The Debye temperature should be 462.6 K, within 20.0 K. Candidates: 9 crystals of four elements, calculated in turn with PET-OMat-S in UPET 0.3.1.

From earlier calculations, the volume per atom of each candidate is known:

```
candidate	structure	volume per atom (Å³)
TaV2SiC2	P3m1	11.433
MnFe2Ni8Pd	P4mm	11.509
LaYRh6Sn4	P6/mmm	20.125
Na3LiGe8N12	Cm	12.335
B8SbAsP6	Amm2	12.717
Pd3PtSi2Ge2	Cmc2_1	15.923
Ti2TaAlRu4	P4/mmm	14.743
Sc2TaNbN4	P-6m2	10.941
Zr2HfMoN4	C2/m	11.537
```

Among crystals of four elements, a larger volume per atom has mostly gone with a lower Debye temperature in earlier results. The search uses this to pick candidates.

The search starts at Sc2TaNbN4, which gives a Debye temperature of 727.5 K.

Too high, so a crystal with a larger volume per atom is next: Pd3PtSi2Ge2 (volume per atom 15.923 Å³). It gives 310.0 K.

A straight line through the last two results puts the target at a volume per atom of about 14.102 Å³. Nearest remaining: Ti2TaAlRu4 (14.743 Å³), which gives 451.6 K.

The result is close enough to 462.6 K, and the search ends with this crystal.